**The birefringence of Ba2LaTaO6 (R-3) as a function of biaxial strain in the (0001) plane: work so far**

At which biaxial strain in the (0001) plane does Ba2LaTaO6 (R-3) reach a birefringence of -0.0205, within 0.0005? We settle this with r2SCAN+D3(BJ)-ATM calculations done in the unnamed code. The calculations can be done at -3, -2, -1 and 0 % and at no other settings.

At 0 %, the starting point, the result is -0.0268.
The first run already used the setting at the end of the range, and its value came out too low. Only settings on one side remain, so the next run used -2 %, which gave -0.0207.
That meets the target of -0.0205 within the tolerance, which ends the search after two runs.